### Search for the pressure at which BeTe (zinc blende) reaches a set Young's modulus

Using UPET 0.3.1 with PET-OMAD-S, I determine at which pressure the Young's modulus of BeTe (zinc blende) is 99.46 GPa, to within 0.60 GPa. I can run the calculations only at the following settings: 0, 2, 4 and 6 GPa.

Run 1 is at 0 GPa. It gives 94.35 GPa. Because the starting setting was already at the edge of the range and its result was too low, the search can only move in one direction. I take 4 GPa and obtain 103.33 GPa. I estimate the target at about 2.3 GPa with a straight line through the previous two runs. Running at 2 GPa, the nearest setting, I obtain 99.43 GPa. This is close enough to 99.46 GPa, so no further run is needed.

I list the complete sequence of runs below, in the order in which I performed them.

| pressure (GPa) | Young's modulus (GPa) |
|---|---|
| 0 | 94.35 |
| 4 | 103.33 |
| 2 | 99.43 |